Search over biaxial strain in the (0001) plane for Al3Ga3SbAs5 (P3m1): the volume per atom should come to 23.396 Å³ within 0.070 Å³. Calculations: PBEsol, the unnamed code. Runs are limited to -2, -1, 0, +1 and +2 %.

First run at 0 %: 23.715 Å³.

The last result is too high, and stretching a crystal usually gives it more volume. The next run therefore uses -2 % and gives 23.019 Å³.

Drawing a straight line through the last two results gives about -0.9 %. -1 % is the nearest setting and yields 23.364 Å³.

This meets the target within the tolerance, and no further runs are needed.